At which number of layers does the band gap of MoSe2 (P6_3/mmc) come to 0.807 eV, to within 0.040 eV? Calculations with PBE+D3(BJ) in VASP 6.6.1 are used to answer this. Calculations are available only at the following settings: 1, 2, 3 and 5 layers.

Starting at 3 layers, the value obtained is 0.926 eV. The value is too high, and one run alone does not indicate how the setting should change. A second calculation at 1 layer yields 1.557 eV. As the last step increased the distance from the target, the direction is reversed and a run at 5 layers follows. It yields 0.814 eV. With this result inside the tolerance, the search is complete after three runs.